The question is which of 11 crystals of space group P3m1 that contain sulfur reaches an elastic constant C11 of 87.9 GPa, with a tolerance of 1.0 GPa. Candidates are calculated individually with PET-MAD-S 1.6 in UPET.

The volume per atom of each candidate is known from earlier calculations and is listed below.

```
candidate   volume per atom (Å³)
ZnCdSeS                   24.046
Zn5CdTe5S                 28.015
Cd4TeS3                   27.535
Zn3CdS4                   20.945
Zn4TeSe2S                 23.354
ZnBeS2                    17.006
Hg4TeSeS2                 29.271
Cd6SeS5                   25.898
Cd4TeSeS2                 28.454
Cd5Hg3SeS7                26.070
Zn4TeSeS2                 22.524
```

The candidates are crystals of space group P3m1 that contain sulfur. For such crystals of space group P3m1 that contain sulfur, earlier results link a larger volume per atom with a lower elastic constant C11 in most cases. The choice relies on this link.

Starting with Cd4TeSeS2, the result is 72.8 GPa. The result is too low, so the next candidate has a smaller volume per atom: Cd6SeS5, at 25.898 Å³. It gives 79.9 GPa. Joining the two most recent results by a straight line indicates a volume per atom of about 23.018 Å³. Among those left, Zn4TeSe2S (23.354 Å³) lies nearest and gives 98.3 GPa. On a linear estimate, the target corresponds to a volume per atom of about 24.792 Å³. Among the candidates not yet tried, ZnCdSeS is closest with 24.046 Å³. Its result is 88.0 GPa. With this result the target of 87.9 GPa is met, and the search stops after four runs.